Search over pressure for a set lattice parameter c in LuNbO4 (P-4m2)

This brief seeks the pressure that brings the lattice parameter c of LuNbO4 (P-4m2) to 5.147 Å within 0.009 Å, using r2SCAN in VASP 6.6.1. Runs can be performed only at 0, 4, 8, 12 and 16 GPa.

First run: 5.337 Å at 0 GPa. 4 GPa is chosen next because the value is too high and pressure usually shortens the lattice parameters. It gives 5.282 Å.

From the last two runs, a linear estimate places the target at roughly 13.8 GPa. The run at 12 GPa, the nearest setting, yields 5.192 Å. A linear estimate from the last two runs puts the target near 16.0 GPa. The closest setting available, 16 GPa, gives 5.153 Å. That meets the target of 5.147 Å within the tolerance, and the search stops after four runs.